Aim of this series: the pressure giving Ag2PdO2 (Immm) a mean nearest-neighbour distance of 2.1278 Å within 0.0010 Å, found from runs with PET-OMat-S in UPET. Runs were possible only at 0, 2, 4 and 8 GPa.

Run 1 was made at 8 GPa and gave 2.1248 Å.

The value so far was too low. Since pressure usually brings the atoms closer together, the next run used 4 GPa, on the side this pointed to, and gave 2.1319 Å.

The search stopped without success. Runs at the neighbouring settings 4 GPa and 8 GPa fell on either side of the target, 2.1278 Å, both outside the tolerance. 8 GPa was the closer, with 2.1248 Å. By linear interpolation the target corresponded to about 6.3 GPa.